# Selection among crystals of three elements by band gap

This entry searches 13 crystals of three elements for a band gap of 0.8 eV. A deviation of 0.1 eV is accepted. Each candidate is calculated in turn with PBEsol+D3(BJ) in SIESTA. These calculations start from structures relaxed with r2SCAN.

The candidates and their known mean atomic masses are listed below.

```
candidate,structure,mean atomic mass (u)
Na3SbS4,I-43m,40
Si7SnC8,P3m1,26
Si7PbC8,F-43m,31
La4As3N,Pm-3m,99
Ga2InSb3,I-4m2,103
Ba2Sb2O5,P2_1/c,66
In5As4P,Cm,90
CsAsF6,R-3,40
NaInTe2,I4/mcm,98
La4AsN3,Pm-3m,84
La2AsN,P4/mmm,92
Ga5As4P,Cm,68
Cs2SnCl6,Fm-3m,66
```

For crystals of three elements, the mean atomic mass and the band gap tend to move in opposite directions. A higher mean atomic mass usually means a smaller band gap. The search uses this pattern. Candidate one is NaInTe2. The calculated value is 0.6 eV. A result that is too low calls for a lower mean atomic mass. The candidate La2AsN has 92 u. It yields 0.0 eV. The step to La2AsN went the wrong way. The rule of thumb does not always hold. The mean atomic mass is one factor among others. A result that is too low calls for a lower mean atomic mass. The candidate La4AsN3 has 84 u. It yields 0.0 eV. The result falls short. Next comes Ba2Sb2O5, with a lower mean atomic mass of 66 u. The calculation gives 1.7 eV. The linear estimate from the last two results is a mean atomic mass of roughly 76 u. Ga5As4P, with 68 u, is the closest of those left, and its result is 0.8 eV. This crystal is the one that was looked for.